**Screening films that contain tin for a prescribed ionisation energy**

Which of the 11 films that contain tin has an ionisation energy of 6.481 eV? A result within 0.100 eV is accepted, and the ionisation energy is obtained for each candidate separately from PBEsol calculations in VASP. The mean nearest-neighbour distance of each candidate is known from earlier calculations and is listed in the table below.

| candidate | crystal structure | film | mean nearest-neighbour distance (Å) |
|---|---|---|---|
| SnS2(110) | I-42d | 12.2 Å | 2.3623 |
| Sn4PbTe4Se(100) | I4/mmm | 8.8 Å | 2.9396 |
| Mg2SnO4(100) | Pbam | 7.8 Å | 2.0047 |
| SnO2(100) | rutile | 7.1 Å | 2.0307 |
| GeSnO4(100) | P-42_1m | 6.9 Å | 1.8910 |
| CdSnP2(11-20) | P3m1 | 6.2 Å | 2.4766 |
| SnPbTe2(11-20) | R-3m | 4.5 Å | 2.9585 |
| Ge2SnN4(010) | P2_1/m | 4.8 Å | 1.8320 |
| MgSnAs2(110) | I-42d | 10.8 Å | 2.5861 |
| MgSnO2(010) | P2_1/m | 3.6 Å | 2.0028 |
| Si2Ge2SnC(100) | Imm2 | 3.6 Å | 2.1282 |

Earlier results for films that contain tin show that those with a larger mean nearest-neighbour distance mostly have a lower ionisation energy. This is used to guide the choice of the next candidate.

SnPbTe2(11-20) is calculated first. The result is 4.540 eV. The value lies below the target. A candidate with a smaller mean nearest-neighbour distance is therefore needed, and SnS2(110), with 2.3623 Å, is calculated, giving 6.478 eV. This result is within the tolerance of the target, so the search among the crystals is complete.